Which biaxial strain in the (0001) plane gives the wanted strain normal to the plane for ScGe2SbTe5 (P3m1)

The task is to find the biaxial strain in the (0001) plane at which the strain normal to the plane of ScGe2SbTe5 (P3m1) reaches -0.734 %, within 0.200 %. Calculations with LDA in CP2K answer it. The search is limited to -2, -1, +1 and +2 %. Runs cannot be made at any other setting.

A first calculation at -2 % gives 1.609 %.
So far the result is too high. Since a crystal that is stretched in a plane usually gets thinner across it, the search moves to -1 %. That run gives 0.814 %.
The last two runs suggest, on a straight line, a setting of about +0.9 %. The nearest available one is +1 %. At +1 %, the value is -0.775 %.
The result meets the target of -0.734 % within the tolerance. The search stops after three runs.

The following table gathers every run from the text. Each appears in the order it was made.

| strain (%) | normal strain (%) |
|---|---|
| -2 | 1.609 |
| -1 | 0.814 |
| 1 | -0.775 |